The task is to find which of 9 aluminium-doped crystals that contain tellurium has a maximum gap near the Fermi level of 0.6 eV, within 0.1 eV. The maximum gap near the Fermi level is calculated for one candidate at a time with r2SCAN+D3(BJ) in the unnamed plane-wave code. Values of distance to the site's neighbours for each candidate, from earlier calculations, are listed below.

| candidate | crystal structure | defect | mean distance to neighbours (Å) |
|---|---|---|---|
| Te6Br2O11 | Cmcm | Al-doped, cell of 38 atoms | 1.78 |
| CdTe | P3_121 | Al-doped, cell of 24 atoms | 2.71 |
| GaBiTeO6 | P312 | Al-doped, cell of 54 atoms | 1.91 |
| Zn4BeTe2Se3 | Imm2 | Al-doped, cell of 30 atoms | 2.55 |
| Cd4Te3S | Pmm2 | Al-doped, cell of 32 atoms | 2.64 |
| Ga3InTe2Se2 | P3m1 | Al-doped, cell of 32 atoms | 2.46 |
| WMoTe2S2 | Cm | Al-doped, cell of 36 atoms | 2.65 |
| GaCd2AgTe4 | I-42m | Al-doped, cell of 32 atoms | 2.62 |
| As2Te3 | C2/m | Al-doped, cell of 30 atoms | 2.70 |

Among aluminium-doped crystals that contain tellurium, a larger distance to the site's neighbours has mostly been found together with a smaller maximum gap near the Fermi level in earlier results. This trend is used to select candidates.

1. Starting with Al-doped GaCd2AgTe4, the result is 1.1 eV.
2. Above target. Next is Al-doped CdTe, with a larger distance to the site's neighbours (2.71 Å). Result: 0.6 eV.

The result matches the target, which identifies this crystal as the one sought and ends the search.